A mean nearest-neighbour distance of 2.11 Å, within 0.03 Å, is the target for a search among 11 crystals of three elements. The calculations use PBEsol in the unnamed code, one candidate after another.

The mean atomic mass of each candidate is already known:

```
candidate         mean atomic mass (u)
Si2GeSn (R3m)                       62
InNiAu2 (I-4m2)                    142
HfMoN2 (P312)                       76
MgBi2O6 (Pmn2_1)                    60
LaScSi (I4/mmm)                     71
GeSnPb3 (Cm)                       163
TiGeO4 (P6_3)                       31
TaVSe5 (I4mm)                       90
PdPtTe4 (P2_1/c)                   135
Lu4PN3 (Pm-3m)                      97
InNi2Bi (P4mm)                     110
```

The search is guided by a trend seen in earlier results for crystals of three elements: where the mean atomic mass is higher, the mean nearest-neighbour distance is mostly larger as well.

The search starts with HfMoN2, which gives 2.20 Å. This is too high, so the next candidate has a lower mean atomic mass: Si2GeSn, at 62 u. It gives 2.45 Å. This goes against the rule of thumb: the value for Si2GeSn lies further from the target. Other factors besides the mean atomic mass play a part. Since the value lies above the target, TiGeO4 is chosen next for its lower mean atomic mass of 31 u. It yields 1.75 Å. The last two results, joined by a straight line, call for a mean atomic mass near 47 u. Among those left, MgBi2O6 (60 u) is closest. It gives 2.09 Å. At 2.09 Å, MgBi2O6 reaches the target of 2.11 Å, after four runs.